**Matching a desired heat capacity at 300 K within a set of crystals of three elements**

Our question is which of 11 crystals of three elements has a heat capacity at 300 K equal to 24.90 J/(K·mol of atoms), within a tolerance of 0.30 J/(K·mol of atoms). We answer it by calculating one candidate at a time, with PET-OMAD-S in UPET 0.3.1. The following table gives the mean nearest-neighbour distance for every candidate. These values were obtained in earlier calculations.

```
candidate  structure  mean nearest-neighbour distance (Å)
KLaS2           R-3m                                 2.98
ZnCdSe2          R3m                                 2.49
AlB5N6          P31m                                 1.59
Zn3CdSe4          Cm                                 2.46
SnSiO4        I4_1/a                                 1.73
CuPdSb2        P-3m1                                 2.67
K8Te3Se        Pm-3m                                 3.39
ZnSiAs2        I-42d                                 2.39
MgGeSe3          R-3                                 2.56
ZrHf2C3        P-3m1                                 2.31
Cu2HgI4        P-42m                                 2.62
```

To choose among the candidates, we can draw on earlier results for crystals of three elements. In these, crystals with a larger mean nearest-neighbour distance mostly have a higher heat capacity at 300 K. The first candidate is KLaS2, with a calculated heat capacity at 300 K of 23.93 J/(K·mol of atoms). The result falls short of the target. Following the rule of thumb, we move to a larger mean nearest-neighbour distance and calculate K8Te3Se, whose mean nearest-neighbour distance is 3.39 Å. The result is 25.19 J/(K·mol of atoms). This is the crystal we were looking for, and the search ends here after two runs.